Using PBE in CP2K, I vary the pressure until the volume per atom of AlIr (CsCl type) is 13.35 Å³ to within 0.03 Å³. For this, I am restricted to runs at 0, 2.5, 5 and 10 GPa.

At 0 GPa the result is 13.64 Å³. Result is too high. From physics, pressure lowers the volume per atom. Next I ran 2.5 GPa, and it gave 13.50 Å³. A straight line through the last two runs reaches the target at about 5.2 GPa. The nearest setting available is 5 GPa, which gives 13.36 Å³. This is within tolerance, so the search ends after three runs.

All runs from this entry, in the order I carried them out, are in the table below.

| pressure (GPa) | volume per atom (Å³) |
|---|---|
| 0 | 13.64 |
| 2.5 | 13.50 |
| 5 | 13.36 |